Here the question is which of 11 crystals of three elements gives a band gap of 0.259 eV. A deviation of 0.060 eV is allowed. The band gap is calculated candidate by candidate, using rVV10 in VASP. These calculations used fixed structures. They had been relaxed earlier with PBEsol. The table lists the mean atomic mass of each candidate. These values are already known.

```
candidate,structure,mean atomic mass (u)
HfWO5,Pmma,63
TiSi2C3,P3m1,23
TlNi2Se2,I4/mmm,96
Al6NiCu2,P-3m1,39
AlGa2N3,Imm2,35
Ir4SiGe,P-6m2,145
LuYHg6,R-3m,183
Si2SnC3,P3m1,35
Si2GeC3,P3m1,27
Al4GaP5,R3m,33
CdAuPd6,P4/mmm,118
```

The choice is guided by earlier results. In crystals of three elements, the mean atomic mass and the band gap mostly move in opposite directions. A higher mean atomic mass points to a smaller band gap.

1. First comes TlNi2Se2. Its result is 0.000 eV.
2. The value is too low. The next crystal, HfWO5, has a lower mean atomic mass: 63 u. It gives 0.266 eV.

The value lies within the tolerance. The crystal we wanted has been found.